Which of 13 crystals that contain chromium has a maximum zone-centre phonon frequency without LO shift of 558.0 cm⁻¹, within 20.0 cm⁻¹? We calculate the maximum zone-centre phonon frequency without LO shift for one candidate at a time, with MACE-MPA-0 in MACE.

We already know the mean nearest-neighbour distance of every candidate from earlier calculations. Here they are.

| candidate | mean nearest-neighbour distance (Å) |
|---|---|
| ZrCrCu6 (Pmm2) | 2.59 |
| TiNbCr2N2 (P4mm) | 2.01 |
| Zr2CrN (P6_3/mmc) | 2.43 |
| LiCrAsCl (P3m1) | 2.51 |
| CrCoCl2F2 (Cmmm) | 2.19 |
| La2VCrO6 (R-3) | 2.09 |
| TaCr2CN2 (Amm2) | 2.08 |
| NbCr2Si6 (C222) | 2.48 |
| CrFeB7C (Pm) | 1.75 |
| CrBeN2 (P6_3/mmc) | 1.92 |
| Mn3Zn2Cr3C2 (P4mm) | 2.08 |
| NaCrS2 (R-3m) | 2.55 |
| CrW3Mo2N6 (C2/m) | 2.13 |

For crystals that contain chromium, earlier results link the two properties: when the mean nearest-neighbour distance is larger, the maximum zone-centre phonon frequency without LO shift is mostly lower. We choose candidates with this in mind.

CrBeN2 goes first. It gives 715.9 cm⁻¹. This is too high. So we pick a crystal with a larger mean nearest-neighbour distance: CrCoCl2F2, with 2.19 Å. It gives 361.0 cm⁻¹. The last two results give a linear estimate: a mean nearest-neighbour distance of about 2.04 Å. We take TiNbCr2N2, at 2.01 Å, as the nearest remaining candidate. It gives 537.3 cm⁻¹. We stop the search after three runs. The results and the rule behind the search say that the wanted crystal should have a mean nearest-neighbour distance between 1.92 Å and 2.01 Å. None of the untried candidates lies there. Among the crystals tried, TiNbCr2N2 comes closest, at 537.3 cm⁻¹.